Problem: find the biaxial strain in the (111) plane for which the volume per atom of AlCoCu (half-Heusler) is 14.335 Å³, within 0.004 Å³. Method: calculations with MACE-MPA-0, carried out in MACE. Runs are possible at 0, +0.5, +1 and +1.5 % and at no other setting.

We start at 0 %. The result is 14.246 Å³. It is known that stretching a crystal usually gives it more volume. Since the value so far is too low, this points the search toward +1 %, and that setting gives 14.304 Å³.

From a straight line through the two latest points, the target should be near +1.53 %. At +1.5 %, the nearest possible setting, we get 14.335 Å³. No more runs are needed, since this result is within the tolerance of the target.